The aim is the pressure at which the lattice thermal conductivity at 300 K of AlAs (zinc blende) comes to 74.66 W/(m K), within 0.07 W/(m K). The runs use PET-OMat-S in UPET 0.3.1. Only the settings 0, 0.5, 1, 1.5 and 2 GPa can be computed.

The first run, at 1 GPa, gives 74.33 W/(m K). Below the target, and with one run the way to go is unclear. The run at 2 GPa gives 75.15 W/(m K). A straight line through the last two runs reaches the target at about 1.40 GPa. The nearest available setting, 1.5 GPa, gives 74.67 W/(m K). This is within the tolerance, so the search ends.